Which of the crystals of space group P6/mmm that contain boron has the density we want

Our task is to find, among 11 crystals of space group P6/mmm that contain boron, a crystal with a density of 6.8 g/cm³, within 0.3 g/cm³. Each candidate gets its own PET-MAD-S 1.6 calculation in UPET.

For each candidate, the mean atomic mass is already known. Here it is:

| candidate | mean atomic mass (u) |
|---|---|
| LaRu3B2 | 77.29 |
| LaRh3B2 | 78.21 |
| MgTiB4 | 19.24 |
| LuB2 | 65.53 |
| NbB2 | 38.18 |
| HfB2 | 66.70 |
| ZrB2 | 37.61 |
| LaIr3B2 | 122.86 |
| TiB2 | 23.16 |
| ScCo3B2 | 40.56 |
| MgB2 | 15.31 |

Here the mean atomic mass helps us. For crystals of space group P6/mmm that contain boron, earlier results show that a higher mean atomic mass mostly means a higher density, so we pick candidates accordingly. We start with LaIr3B2, and its density comes out at 14.8 g/cm³. The result is above the target, so we go for a lower mean atomic mass. With ScCo3B2, at 40.56 u, we get 6.7 g/cm³. This crystal fits 6.8 g/cm³, and the search ends here after two runs.